Finding the right share of Nb replaced by Hf for a chosen density in NbMoN2 (P-6m2)

Calculations with PBEsol, run in the unnamed code, are used here to find the share of Nb replaced by Hf that brings the density of NbMoN2 (P-6m2) to 11.27 g/cm³ within 0.20 g/cm³. The calculations can only be run at a fixed set of settings: 0, 33.3, 66.7 and 100 %.

At 0 %, the starting point, the result is 8.77 g/cm³. A shortfall at the very edge of the range tells us where not to look. The search therefore continues on the one remaining side with 33.3 %, which returns 9.78 g/cm³.

Closer, but not close enough. Pushing on to 100 % gives 11.70 g/cm³. The runs at 33.3 % and 100 % enclose the target, so the search moves to 66.7 %, between them, where the value is 10.77 g/cm³. Here the search comes up empty. Results for the neighbouring settings 66.7 % and 100 % enclose the target of 11.27 g/cm³, but both miss the tolerance. Closest is 100 %, at 11.70 g/cm³, and a straight line between the two results meets the target near 85 %.